Which biaxial strain in the (0001) plane gives Cd2TeSe (R3m) a mean nearest-neighbour distance of 2.7007 Å, to within 0.0020 Å? revPBE+D3(BJ) runs in CP2K settle this. Runs are possible only at the following settings: -2, -1, 0, +1 and +2 %.

The first run, at 0 %, gives 2.6846 Å. The result so far is too low. As stretching a crystal usually moves its atoms apart, the search moves to +1 %, which yields 2.6932 Å.

Drawing a straight line through the last two results puts the target near +1.9 %. The run at +2 %, the nearest setting, gives 2.7019 Å. That is within the tolerance. The search stops here, after three runs.